Among 8 point defects in crystals that contain indium, a crystal with a change in volume per atom of -0.862 % is sought, with a tolerance of 0.200 %. Each candidate is calculated in turn, using vdW-DF3-opt2 in Quantum ESPRESSO 7.5.

Earlier calculations give the distance to the site's neighbours of every candidate. These values are collected in the table below.

\begin{tabular}{lrrr}
\hline
candidate & crystal structure & defect & mean distance to neighbours (Å) \\
\hline
In2CdO4 & spinel & 25\% Ga & 2.05 \\
Sc3InN & Pm-3m & P-doped, cell of 40 atoms & 2.40 \\
In2Ge2O7 & C2/m & Si-doped, cell of 33 atoms & 1.65 \\
InAs & zinc blende & Au-doped, cell of 32 atoms & 2.53 \\
InSe & R3m & Ga-doped, cell of 28 atoms & 2.68 \\
InSb & zinc blende & Na-doped, cell of 32 atoms & 2.91 \\
AlInP2 & I-42d & Ge-doped, cell of 32 atoms & 2.47 \\
CuInS2 & I-42d & Cl-doped, cell of 32 atoms & 2.72 \\
\hline
\end{tabular}

Earlier results for point defects in crystals that contain indium show that those with a larger distance to the site's neighbours mostly have a larger change in volume per atom. This guides the choice of candidates. The first candidate, Ga-doped InSe, gives -0.608 %. Since the result is too high, Ge-doped AlInP2 is chosen next for its smaller distance to the site's neighbours of 2.47 Å. It yields -0.793 %. The target was -0.862 %, and this result lies within the tolerance. This crystal is therefore the one that was sought.